Target: minimum direct gap of B3Sb2P (P3m1) equal to 0.987 eV, within 0.020 eV. The biaxial strain in the (0001) plane needed is found from r2SCAN calculations in the unnamed code. Runs are possible only at the following settings: -1, 0, +1 and +2 %.

Run 1, at +2 %: 0.832 eV. Since the first run, at the outermost setting, came out too low, the search is confined to the settings on one side of it. The next run, at 0 %, gave 1.125 eV.

A straight line through the last two runs reaches the target at about +0.9 %. The nearest available setting, +1 %, gives 0.977 eV. This meets the target of 0.987 eV within the tolerance. No further runs were made.